In this example we had 11 films with (0001) faces and wanted to find one with an ionisation energy of 4.50 eV, within 0.09 eV. We calculated the ionisation energy with PBEsol in SIESTA 5.4.2, one candidate at a time.

We began by looking up the band gap of each candidate, which earlier calculations had already provided. These values are collected here.

| candidate | crystal structure | film | band gap (eV) |
|---|---|---|---|
| In2O3(0001) | R-3c | 4.9 Å | 1.3 |
| La2O3(0001) | P-3m1 | 12.1 Å | 4.0 |
| GaInO3(0001) | R-3 | 9.4 Å | 1.9 |
| LaCl3(0001) | P6_3/m | 8.8 Å | 3.8 |
| Ge3N4(0001) | P6_3/m | 4.6 Å | 0.5 |
| GeO2(0001) | P3_121 | 5.7 Å | 1.8 |
| Ge(0001) | P6_3/mmc | 6.7 Å, H-capped | 0.7 |
| Si4Br(0001) | – | 13 Å, H-capped, Br at the surface | 0.5 |
| Si3N4(0001) | P6_3/m | 5.9 Å | 2.2 |
| Li2AgP(0001) | P6_3/mmc | 3.8 Å | 0.2 |
| Ge15As2N18(0001) | – | 8 Å, As at the surface | 0.8 |

From earlier results we knew that, for films with (0001) faces, the ionisation energy mostly rose with the band gap. So when we needed a higher ionisation energy, we looked at candidates with a larger band gap. We began with Si3N4(0001) and obtained an ionisation energy of 6.18 eV. The last value was too high, so we looked for a smaller band gap. With 0.7 eV, Ge(0001) fit, and it gave 4.53 eV. Since this matched the target of 4.50 eV closely enough, we had found the crystal we wanted.